Question: at which strain along [100] under uniaxial stress does the density of PbSe (Cmcm) reach 8.63 g/cm³, within 0.01 g/cm³? Answered by calculations with LDA in SIESTA 5.4.2. Settings that can be run are limited to -1.2, 0, +1.2 and +2.4 %.

The first calculation, at 0 %, yields 8.71 g/cm³. With the value too high, +1.2 % is taken next, since stretching a crystal usually lowers its density. Obtained: 8.67 g/cm³. From a linear estimate through the last two points, the target lies at about +2.4 %. The nearest setting available is +2.4 %, which gives 8.63 g/cm³. That meets the target: at +2.4 %, 8.63 g/cm³, after three runs.

Below is a list of each run from first to last.

\begin{tabular}{lr}
\hline
strain (\%) & density (g/cm³) \\
\hline
0 & 8.71 \\
1.2 & 8.67 \\
2.4 & 8.63 \\
\hline
\end{tabular}